**Finding the share of Zr replaced by Hf that gives Zr3CN2 (I4/mmm) a chosen lattice parameter c**

The question is which share of Zr replaced by Hf brings the lattice parameter c of Zr3CN2 (I4/mmm) to 13.85 Å, within 0.01 Å. Calculations with PBE in VASP answer it. The set of possible settings is limited to 0, 33.3, 50, 83.3 and 100 %.

First setting: 83.3 %. Result: 13.79 Å. The value is too low, and one run gives no direction. So the next run is at 50 %. It gives 13.85 Å. This is within the tolerance. The search ends.